There are 12 crystals of space group I4/mmm to choose from. The target is a transverse speed of sound of 3.150 km/s, with a tolerance of 0.100 km/s. The candidates are calculated one after another with SevenNet-0 in SevenNet. Earlier calculations give the mean nearest-neighbour distance for every candidate. We collect them in the following table.

| candidate | mean nearest-neighbour distance (Å) |
|---|---|
| Hf2Nb3N5 | 2.21 |
| Zr4TiC2N3 | 2.23 |
| Sr4P2O | 2.70 |
| WGe2 | 2.69 |
| Ta2Mo3 | 2.76 |
| FeNi2 | 2.44 |
| Sr4Sb2O | 2.86 |
| Sr4As2O | 2.76 |
| Ba3Sn2O7 | 2.27 |
| Mg6ZnO7 | 2.12 |
| Na5Br4F | 2.71 |
| Sr4Bi2O | 2.89 |

Earlier results for crystals of space group I4/mmm show a trend. Those with a larger mean nearest-neighbour distance mostly have a lower transverse speed of sound. We use this to guide the choice. The first crystal to be calculated is Ba3Sn2O7. It gives 2.944 km/s. The last result is below the target. So I looked for a smaller mean nearest-neighbour distance. Hf2Nb3N5 has a mean nearest-neighbour distance of 2.21 Å and gives 3.144 km/s. The target of 3.150 km/s is met within the tolerance. The search over crystals took two runs.